# Search for a wanted elastic constant C11 among crystals of space group P4/mmm

Among 12 crystals of space group P4/mmm, the task is to find one with an elastic constant C11 of 184.01 GPa, within 5.00 GPa. The elastic constant C11 is calculated with PET-OMat-S in UPET, one candidate at a time.

From earlier calculations, the mean nearest-neighbour distance is already known for each candidate. The values are as follows.

| candidate | mean nearest-neighbour distance (Å) |
|---|---|
| Ti2Al12WMo | 2.7000 |
| Ba2ScTaO6 | 2.1905 |
| La2ZnPd | 3.2131 |
| MnGa2 | 2.5147 |
| TaCu6W | 2.6153 |
| V2SiN | 2.2731 |
| HfTiB2 | 2.3422 |
| Sr2VPtO6 | 2.1184 |
| La2CoSiO6 | 1.9912 |
| NiCu6Pt | 2.5404 |
| MgTiPt2 | 2.7546 |
| ZrTi2VN4 | 2.0732 |

Among crystals of space group P4/mmm, a larger mean nearest-neighbour distance has mostly gone together with a lower elastic constant C11 in earlier results, and the search uses this to choose the next candidate.

1. Starting with La2ZnPd, the calculated elastic constant C11 is 78.87 GPa.
2. That is too low. A candidate with a smaller mean nearest-neighbour distance is needed, so MgTiPt2 (2.7546 Å) comes next and gives 159.60 GPa.
3. A straight line through the last two results puts the target at a mean nearest-neighbour distance of about 2.6160 Å. Of the candidates left, TaCu6W comes nearest, at 2.6153 Å, and it gives 283.78 GPa.
4. From the last two results, a straight line reaches the target at a mean nearest-neighbour distance of roughly 2.7272 Å. The remaining candidate closest to this is Ti2Al12WMo, at 2.7000 Å, and it gives 183.13 GPa.

This is the crystal the search was looking for.